## Ni3Sn2Bi2 (Cm): adjusting the biaxial strain in the (010) plane to obtain a set density

The question was at which biaxial strain in the (010) plane Ni3Sn2Bi2 (Cm) would have a density of 10.521 g/cm³, to within 0.020 g/cm³. Calculations with PBEsol in VASP 6.6.1 were used to answer it. Calculations could be done only for the settings -3, -2, -1 and 0 %, and no values between or beyond these were available.

A first run was made at 0 %. It gave 10.415 g/cm³. At this point the value was too low. From physics, stretching a crystal usually lowers its density. Following this, -1 % was run next and gave 10.523 g/cm³. As this was close enough to 10.521 g/cm³, the search was finished.